### Selecting crystals that contain nitrogen by their minimum direct gap

We sought the crystal among 13 crystals that contain nitrogen whose minimum direct gap is 1.355 eV, within 0.100 eV. The minimum direct gap was calculated for one candidate at a time with HSE06@PBE in GPAW 26.7.0. Before these calculations, the structures were relaxed with PBEsol, which is a different method.

For all candidates, the mean atomic mass is known in advance, as listed below.

```
candidate    structure  mean atomic mass (u)
TaGaPb2N4         P4mm                    90
MgSnN2            R-3m                    43
Si3N4            Fd-3m                    20
Ba2TaGaN4         P4mm                    73
Al5C3N          P6_3mc                    21
AlGa6InN8           Cm                    42
YGa4BN6           P3m1                    39
HfSi5N8          F-43m                    31
BeSiN2           I-42d                    16
Ga5C3N          P6_3mc                    44
Ga3B3AsN5           Cm                    32
ZrSiGe4N8          R3m                    37
Ca2MgZnI2N2       Cmm2                    56
```

Earlier results for crystals that contain nitrogen show that those with a higher mean atomic mass mostly have a smaller minimum direct gap. This trend guides the choice of candidates. For the first candidate, BeSiN2, the minimum direct gap came out as 4.890 eV. The last result exceeded the target. We therefore moved to a higher mean atomic mass and calculated Ba2TaGaN4 (73 u), obtaining 2.141 eV. The last two results define a straight line that reaches the target at a mean atomic mass of about 89 u. The nearest remaining candidate, TaGaPb2N4 with 90 u, gave 1.271 eV. It is therefore the crystal that was looked for. The search required three runs.